Using HSEsol in VASP 6.6.1, I calculate the ionisation energy of 13 films with (11-20) faces one at a time until one reaches 7.224 eV within 0.090 eV. Before these calculations, I relaxed the crystal structures with PBE. From earlier calculations I already have the band gap for every candidate:

```
candidate	crystal structure	film	band gap (eV)
In3SbAsP(11-20)	P3m1	8.9 Å	1.368
Ga4BiSbP2(11-20)	–	8 Å, Bi at the surface	1.506
SiGe(11-20)	P-3m1	7.9 Å, H-capped	2.046
GaAlAs2(11-20)	R3m	10.2 Å	1.395
MgZnSeS(11-20)	P3m1	6.1 Å	3.625
SnPbTeS(11-20)	R3m	6.6 Å	0.779
SnPb2SeS2(11-20)	P3m1	8.5 Å	1.578
GeSn2Te2Se(11-20)	P3m1	4.3 Å	1.365
YScO3(11-20)	P3m1	7.1 Å	4.194
Lu2Sc2BiSb2As(11-20)	–	9 Å, As at the surface	0.546
CdHgSeS(11-20)	P3m1	8.6 Å	1.933
BaYbPBr(11-20)	R3m	8.9 Å	1.829
CsNaF2(11-20)	R-3m	3.8 Å	6.308
```

I choose the next candidate using a trend seen earlier for films with (11-20) faces: where the band gap is larger, the ionisation energy is mostly higher as well.

My first run is for SnPbTeS(11-20), and the result is 4.800 eV. That is too low, so I take a crystal with a larger band gap next: YScO3(11-20), whose band gap is 4.194 eV. It gives 5.570 eV. The result is below the target. Next is CsNaF2(11-20), with a larger band gap of 6.308 eV, which gives 7.208 eV. This crystal meets the target, and I end the search.